# Which pressure gives BN (wurtzite) the lattice parameter c we want

You want to know what pressure brings the lattice parameter c of BN (wurtzite) to 4.1668 Å, give or take 0.0010 Å. I find out with LDA in VASP 6.6.1. Keep in mind that the setup allows 0, 2, 4 and 8 GPa and nothing else.

The first result, at 0 GPa, is 4.1807 Å. So far the value comes out too high. I choose 4 GPa next because pressure usually shortens the lattice parameters, and it gives 4.1674 Å. This lies within the tolerance, so I stop the search.